At what pressure does the lattice parameter a of SiGeO4 (Cmmm) reach 6.0259 Å, to within 0.0030 Å? This is answered with a series of rigid-ion Morse calculations in LAMMPS. Calculations can be carried out only at 0, 2, 4, 6 and 8 GPa, so any answer is restricted to these settings.

A first calculation at 6 GPa returns 6.0415 Å. At this point the result is too high. It is known that pressure usually shortens the lattice parameters, so the search moves to 8 GPa, obtaining 6.0273 Å. This lies within the tolerance, so the search ends.